The task is to find the strain along [110] under uniaxial stress at which MgIn4CdO8 (F-43m) has a mean nearest-neighbour distance of 2.1296 Å, to within 0.0006 Å. The mean nearest-neighbour distance is calculated with PBEsol in VASP. Only the settings -3, -2, -1 and 0 % are available for the runs, so the answer has to be one of these.

The first run, at 0 %, gives 2.1337 Å. The value so far is too high. Since stretching a crystal usually moves its atoms apart, the next setting to try is -1 %, which gives 2.1298 Å. Since this value lies within the tolerance, no further run is needed.